Goal: among 14 crystals of four elements, find one with an effective hole mass of 0.29 mₑ (tolerance 0.04 mₑ). Each candidate is calculated separately in VASP at the r2SCAN+D3(BJ) level.

Each candidate already has a calculated band gap. These are:

```
candidate           band gap (eV)
AlBAsN (P-6m2)              0.845
Zr2PtSnS8 (C2/m)            0.982
K2SrH2Br2 (P4/mmm)          3.399
ZnCdH4O4 (P2/m)             2.557
Sb8Te5SeS6 (Pm)             0.562
Mg3PbSe2S2 (Cmmm)           1.709
Mo3TeSeS4 (Cm)              0.937
LiNbSe2O7 (Cmcm)            2.748
Bi4Te3SeS2 (Cm)             0.542
BiSb2AsS6 (Cm)              1.020
Zr3TiSe4S4 (Cm)             0.525
AlGa4As4P (I-4m2)           1.510
Bi4TeSe3S2 (Cm)             0.556
Bi5SbTe2S7 (Cm)             0.669
```

Earlier results for crystals of four elements show that those with a larger band gap mostly have a larger effective hole mass. This guides the choice. The first calculation, for K2SrH2Br2, gives 1.20 mₑ. Since the value is too high, a crystal with a smaller band gap is chosen next. This is BiSb2AsS6, with 1.020 eV, and it gives 1.17 mₑ. To bring the value down, Zr3TiSe4S4 is chosen (band gap 0.525 eV, smaller). Result: 0.29 mₑ. This crystal fits the target, and the search ends after three runs.